**Search over strain along [100] under uniaxial stress for the wanted uniaxial stress of Ba3SrSn4O12 (Pmm2)**

The question for Ba3SrSn4O12 (Pmm2) is at which strain along [100] under uniaxial stress its uniaxial stress reaches -4.2 GPa, within 0.5 GPa. We are answering it with MACE-MPA-0 calculations in MACE 0.3.16. The available settings are -2.4, -1.2, +1.2 and +2.4 %, and nothing in between can be run.

We started at +2.4 % and got 4.7 GPa. So far the result is too high. Since more stretching needs more tensile stress, we moved to -1.2 % next, and that gave -2.5 GPa. Following a straight line through the last two runs, the target should be near -2.0 %. At -2.4 %, the nearest setting available, we get -5.2 GPa. The search ends without a match. The target of -4.2 GPa falls between the results for -2.4 % and -1.2 %, two neighbouring settings, yet both miss the tolerance. -2.4 % comes closest at -5.2 GPa, and interpolating linearly puts the target at roughly -2.0 %.